Suppose we need Ca2GeO4 (I4/mmm) with an in-plane stress of 1.737 GPa, within 0.400 GPa. Which biaxial strain in the (001) plane achieves this? Calculations with r2SCAN in VASP will tell. Calculations are available only at the following settings: -1.5, -0.75, +0.75 and +1.5 %.

The first run, at -1.5 %, gives -4.409 GPa.

So far the result is too low. We know that more stretching needs more tensile stress. Following that, the next run uses +0.75 % and yields 1.953 GPa. We have reached the target of 1.737 GPa within the tolerance, so we stop.